The question was which of 13 crystals of four elements had a band gap of 1.82 eV, within 0.10 eV. We calculated the band gap one candidate at a time, with WC in SIESTA. The crystal structures had been relaxed with HSE06 before these calculations.

For each candidate, the mean atomic mass was known in advance. The table gives it.

```
candidate    structure  mean atomic mass (u)
Mg2Zn3TeSe4        R3m                    69
ZnAl4As4S          R3m                    51
ZnGa4As4S          R3m                    68
Ga4CdSb4Se         R3m                    96
AlGaTeS2          Pmm2                    58
LaYSi2O7          C2/m                    36
Mg2Zn2SeS3         R3m                    44
Zn4SiGeO8          I-4                    35
ZnIn4As4S          R3m                    86
CdCu2GeS4        I-42m                    55
BaZrAl2O6          R32                    38
CdCu2GeS4         Aem2                    55
InHgPSe            R3m                   106
```

Earlier results for crystals of four elements showed a pattern. Those with a higher mean atomic mass mostly had a smaller band gap. This guided the choice. ZnAl4As4S was calculated first. The band gap was 1.44 eV. The value fell short, so we moved to a lower mean atomic mass. Mg2Zn2SeS3, at 44 u, gave 1.88 eV. This crystal met the target of 1.82 eV. The search ended.